## The mean nearest-neighbour distance of MoSeS (P-6m2) as a function of shear strain between [1-100] and [11-20]

For MoSeS (P-6m2), which shear strain between [1-100] and [11-20] brings the mean nearest-neighbour distance to 2.445 Å, give or take 0.001 Å? We find out by running LDA in SIESTA. In this set of calculations, runs are possible at 0, +1.8, +3.6 and +5.4 % and nowhere in between.

Starting at +1.8 %, we obtain 2.454 Å. That is too high, and one run cannot tell us which way to go, so we try +3.6 % next. It gives 2.447 Å. Still short of the target, so we push on to +5.4 %, which gives 2.441 Å. The results for the neighbouring settings +3.6 % and +5.4 % bracket 2.445 Å, but both fall outside the tolerance. The nearest is +3.6 %, at 2.447 Å. If we interpolate in a straight line, the target sits at about +4.2 %.